Searching crystals that contain vanadium for a wanted density of states near the Fermi level

This search covers 13 crystals that contain vanadium. The target is a density of states near the Fermi level of 0.661 states/eV per atom, within 0.030 states/eV per atom. We run AM05 in VASP for one candidate at a time. We already know the volume per atom of every candidate from earlier calculations:

```
candidate         structure  volume per atom (Å³)
V2Sn                 I4/mmm                  15.3
Ti2VGe6                C222                  15.0
ZrVN2                 P-6m2                  10.0
TiVCN                   R3m                   9.1
Nb4VC2N3              P-6m2                  10.4
LaVO3      cubic perovskite                  11.4
V2In                 I4/mmm                  15.5
V6SiGe                 Pm-3                  12.8
TaVCN                   R3m                   9.8
V2Al                 I4/mmm                  13.8
Ti3VWC5                 R3m                   9.7
V2Ga                 I4/mmm                  13.4
NaVS2                 P-3m1                  17.7
```

Which candidate comes next? For crystals that contain vanadium, earlier results help. A larger volume per atom there mostly means a higher density of states near the Fermi level.

For Ti2VGe6, the first candidate, the density of states near the Fermi level is 0.396 states/eV per atom. The result is too low. Next comes a crystal with a larger volume per atom. We take NaVS2 (17.7 Å³) and get 1.064 states/eV per atom. A linear estimate from the last two results gives a volume per atom of about 16.1 Å³. Among the crystals left, V2In is nearest, at 15.5 Å³. It gives 0.721 states/eV per atom. The linear estimate for the volume per atom is about 15.1 Å³. No crystal left matches it exactly. V2Sn comes closest with 15.3 Å³ and gives 0.671 states/eV per atom. This value is close enough to 0.661 states/eV per atom. We have found our crystal.